**Selection among crystals that contain aluminium by elastic constant C11**

The aim is to identify, among 10 crystals that contain aluminium, a crystal whose elastic constant C11 is 93.87 GPa within 4.00 GPa. Candidates are calculated sequentially with PET-OMAD-S, using UPET 0.3.1.

The table below lists the formation energy of each candidate, taken from earlier calculations.

```
candidate,structure,formation energy (eV/atom)
LiAl2Ag2,P4/nmm,-0.0086
NbAl5,P6_322,-0.2342
Al3InAg4,P-6m2,-0.0349
Zr4AlGe,P-6m2,-0.5183
Al2PN,R-3m,-0.5573
Al4InP5,R3m,-0.4795
Hf2Be2AlSb,P-6m2,-0.2212
AlGa2As2N,I-4m2,-0.2070
NbAlN,P4/nmm,-0.6966
AlIn2Sb2N,I-4m2,0.1377
```

Within crystals that contain aluminium, earlier results associate a higher formation energy mostly with a lower elastic constant C11, which guides the choice.

Starting with Al4InP5, the calculated elastic constant C11 is 137.38 GPa. The result is too high. The next candidate therefore has a higher formation energy: Hf2Be2AlSb, at -0.2212 eV/atom, which gives 196.73 GPa. Contrary to expectation from the formation energy, the result for Hf2Be2AlSb is further from the target. The search proceeds with the remaining candidates. As the result lies above the target, AlIn2Sb2N is chosen next for its higher formation energy of 0.1377 eV/atom. It yields 94.57 GPa. This lies within the tolerance, which identifies this crystal as the one sought.